The question was at which biaxial strain in the (001) plane the mean nearest-neighbour distance of Zn3CdTeSeS2 (Cm) reached 2.451 Å, within 0.001 Å. I answered it with calculations using Stillinger-Weber in LAMMPS. The set of settings open to calculation was 0, +0.5, +1 and +1.5 %, and nothing else.

Starting at +1.5 %, I got 2.455 Å. Since stretching a crystal usually moves its atoms apart and the current value was too high, the next run went to +0.5 %. That run gave 2.447 Å. The last two runs, joined by a straight line, pointed to about +1.00 %. The closest setting I could use was +1 %, and it gave 2.451 Å. That was within the tolerance of the target, so the search stopped there.